**Dependence of the density of CdGeBr2O2 (Pmm2) on the pressure**

The question here is which pressure gives CdGeBr2O2 (Pmm2) a density of 5.645 g/cm³, within 0.030 g/cm³. It is answered by a series of PBE+D3(BJ) calculations in VASP 6.6.1. Calculations are available only at the settings 0, 1.5, 3 and 6 GPa.

The first run, at 0 GPa, gives 5.448 g/cm³. It is established that pressure raises the density. Since the value so far is too low, the search moved to 1.5 GPa, where the calculation gave 5.657 g/cm³. This is close enough to the target of 5.645 g/cm³, and the search stops. If the results are interpolated, the setting that gives exactly 5.645 g/cm³ is about 1.41 GPa.